This search looks for the share of Fe replaced by Co giving TiFe (CsCl type) a mean nearest-neighbour distance of 2.533 Å, with a tolerance of 0.001 Å. Each run is a PBEsol calculation in VASP. Worth bearing in mind that runs are limited to 0, 25, 50, 75 and 100 %.

The first run, at 75 %, gives 2.538 Å. Too high so far. A second run at 100 % is needed to see which way to move. Result: 2.542 Å. A straight line through the last two runs reaches the target at about 44 %. The nearest setting available is 50 %, which gives 2.533 Å. That is near enough to 2.533 Å. Search finished after three runs.